This search covers 14 crystals of space group P3m1. It looks for a volume per atom of 27.0 Å³, within 0.6 Å³. Each run is an r2SCAN calculation in the unnamed code for a single candidate. Known mean atomic masses of the candidates:

```
candidate  mean atomic mass (u)
Ga4SbN3                   55.33
MgBe2Te3                  70.85
Ga3BiAs2                  94.67
GaAl3N4                   25.84
AlGa2As3                  65.20
AlGa7N8                   39.19
AlGa2P3                   43.23
AlGa2N3                   34.74
CaAlSiH                   24.04
Ga4Sb3P                   84.39
AlB2P3                    23.59
Al2GaP3                   36.10
SiC2                      17.37
Mg3BiSb                   80.73
```

Among crystals of space group P3m1, a higher mean atomic mass mostly goes with a larger volume per atom. Earlier results show this. The search uses it as a guide. The first calculation is for MgBe2Te3. The result is 26.1 Å³. Since the value is too low, Mg3BiSb follows. Its mean atomic mass of 80.73 u is higher. The calculation gives 27.0 Å³. This crystal matches the target of 27.0 Å³. The search is complete after two runs.